Using VASP 6.6.1 with r2SCAN, we search for the biaxial strain in the (010) plane at which SiGe (Cm) has a volume per atom of 21.28 Å³, to within 0.05 Å³. Runs can be done at -1.6, -0.8, 0, +0.8 and +1.6 %, but not at any setting in between or beyond.

Our starting point is +0.8 %, which gives 21.67 Å³. So far the value is too high. Since stretching a crystal usually gives it more volume, the next setting to try is −0.8 %, which gives 21.14 Å³. Since the results at −0.8 % and +0.8 % bracket the target, we try 0 %, which lies between them, and get 21.40 Å³. We stop here without a hit. The results for −0.8 % and 0 % bracket 21.28 Å³, and no setting lies between these two. Neither is within the tolerance. The closer one is 0 %, giving 21.40 Å³, and a straight-line estimate puts the target at about −0.37 %.